I look among 9 crystals of four elements for one with a minimum direct gap of 1.1 eV, to within 0.1 eV. Each candidate is calculated in turn with PBEsol+D3(BJ) in GPAW. Before these calculations I had relaxed all crystal structures with PBE+D3(BJ).

The mean atomic mass is already known for every candidate:

```
candidate	structure	mean atomic mass (u)
AlGa4In3S8	P3m1	57
AlIn2B3N6	P-6	31
AlGa4In3Se8	P3m1	80
CuSbBr2F2	Pmn2_1	64
Cd3HgBr3Cl5	Cm	80
Ga6In2Se5S3	P3m1	71
RbKBr2O8	R3m	34
Ga2In2Se3S	P3m1	80
AlGa4In3Te8	P3m1	104
```

My choice follows earlier results for crystals of four elements, in which a higher mean atomic mass mostly came with a smaller minimum direct gap.

1. First candidate: Ga2In2Se3S. Its minimum direct gap comes out as 0.5 eV.
2. The result is too low. Next is CuSbBr2F2, with a mean atomic mass of 64 u, which is lower. It gives 0.9 eV.
3. Drawing a straight line through the last two points, I expect the target near a mean atomic mass of 56 u. I take AlGa4In3S8 (57 u) and get 1.1 eV.

That is the one. I stop here.